Tuning the Fermi velocity of ZrNbSi2 (Pmmm) by pressure

For ZrNbSi2 (Pmmm), we look for the pressure that gives a Fermi velocity of 5.72 ×10⁵ m/s, accepting a deviation of 0.01 ×10⁵ m/s. The runs are done with GPAW at the r2SCAN level. The crystal structures had been relaxed with PBEsol before these calculations. The runs can only be carried out at the following settings: 0, 2.5, 5, 7.5 and 10 GPa.

We begin with 0 GPa, which yields 5.59 ×10⁵ m/s. The first run used a setting at one end of the available range, and its result came out too low. Only settings on one side are left to try, so the next run uses 5 GPa. It gives 5.67 ×10⁵ m/s. A straight line through the last two runs reaches the target at about 8.1 GPa. The nearest available setting is 7.5 GPa, which gives 5.72 ×10⁵ m/s. The target is reached within the tolerance after three runs, and the search is complete.